### Selecting among films that contain oxygen by electron affinity

Which of 15 films that contain oxygen has an electron affinity of 6.793 eV, within 0.100 eV? Calculations in VASP with LDA answer this, one candidate after another. All structures had already been relaxed with PBEsol. This is a different method from the one used for the values.

The following table lists the band gap of the candidates. Each value is taken from earlier calculations.

\begin{tabular}{lrrr}
\hline
candidate & crystal structure & film & band gap (eV) \\
\hline
MgO(10-10) & wurtzite & 14.3 Å & 2.85 \\
AlInO3(11-20) & R3c & 10.3 Å & 1.82 \\
ZrTiO4(100) & C2/m & 6.1 Å & 3.54 \\
Ta2O5(010) & Cmmm & 19.5 Å & 0.82 \\
LiAlO2(001) & P4\_12\_12 & 14.1 Å & 3.87 \\
SnSiO4(010) & Cmmm & 12.9 Å & 1.50 \\
LiBiO3(11-20) & R-3c & 5.4 Å & 0.50 \\
Mg3ZnO4(110) & P4/mmm & 10.6 Å & 2.45 \\
MgGeO3(100) & Pnma & 10.3 Å & 2.06 \\
ScGaHgO4(11-20) & R3m & 5.0 Å & 2.37 \\
MgTa2O6(001) & P4\_2/mnm & 9.2 Å & 2.49 \\
MgSnO3(11-20) & R-3 & 7.9 Å & 1.33 \\
Ag2O(111) & Pn-3m & 8.2 Å & 0.56 \\
HfSnO4(010) & Cmmm & 13.6 Å & 1.69 \\
CdO(10-10) & wurtzite & 15.7 Å & 0.15 \\
\hline
\end{tabular}

For films that contain oxygen, earlier results link band gap and electron affinity. When the band gap is larger, the electron affinity is mostly smaller. This guides the search.

The search begins with AlInO3(11-20), which gives 5.147 eV.

This result is too low. A crystal with a smaller band gap is tried next. That is LiBiO3(11-20), with a band gap of 0.50 eV. It gives 6.806 eV.

This value is close enough to 6.793 eV. The search is complete after two runs.